Following the heat capacity at 300 K of RbBr (rock salt) as the pressure changes, up to the target value

For RbBr (rock salt), where does the heat capacity at 300 K hit 25.00 J/(K·mol of atoms), to within 0.06 J/(K·mol of atoms), as we vary the pressure? We find out with PBEsol in Quantum ESPRESSO 7.5. Now, runs can be done at 0, 1.5, 3 and 4.5 GPa, but not at any other setting.

Beginning at 0 GPa, the result is 26.08 J/(K·mol of atoms).

The first run lay at the limit of the available settings, and its value is too high. Of the settings left, 3 GPa is taken next. The result is 25.01 J/(K·mol of atoms). That is within the tolerance of the target, so the search stops here.